### Screening crystals of two elements by bulk modulus

Question: which of 14 crystals of two elements has a bulk modulus of 200.38 GPa, within 6.00 GPa? We calculate the bulk modulus one candidate at a time, using WC in GPAW.

For each candidate, the mean nearest-neighbour distance is known from earlier calculations. The table lists these values.

```
candidate,mean nearest-neighbour distance (Å)
Si3Ge (P-4m2),2.37
BaO (rock salt),2.76
AlAs (wurtzite),2.46
NbP (I4_1md),2.52
InN (rock salt),2.32
TiMo (CsCl type),2.71
TiC (zinc blende),2.03
WO3 (ReO3 type),1.90
AlP (wurtzite),2.37
SrTe (rock salt),3.30
Mg2Si (antifluorite),2.74
TiMo (Cmmm),2.65
Mg2Ge (antifluorite),2.76
MgS (zinc blende),2.45
```

Among crystals of two elements, a larger mean nearest-neighbour distance mostly goes with a lower bulk modulus. This comes from earlier results. It helps us pick the next candidate. The search begins with TiMo (CsCl type), which gives 185.27 GPa. The result is below the target. The next candidate should have a smaller mean nearest-neighbour distance. We take TiMo (Cmmm), whose mean nearest-neighbour distance is 2.65 Å, and get 188.81 GPa. Below target. The next choice is NbP, with a smaller mean nearest-neighbour distance of 2.52 Å. Its result is 201.76 GPa. This crystal matches the target within the tolerance. The search is done.